Here I determine the strain along [001] under uniaxial stress at which Ga2InN3 (I-4m2) reaches a volume per atom of 12.574 Å³, within 0.006 Å³, by calculation with PBEsol in VASP. For the calculations, I am limited to -2, -1, 0, +1 and +2 %.

The first run, at 0 %, gives 12.638 Å³. With the value too high, I use the fact that stretching a crystal usually gives it more volume and pick -2 % next. This gives 12.575 Å³. I am now within the tolerance of the target and stop after two runs.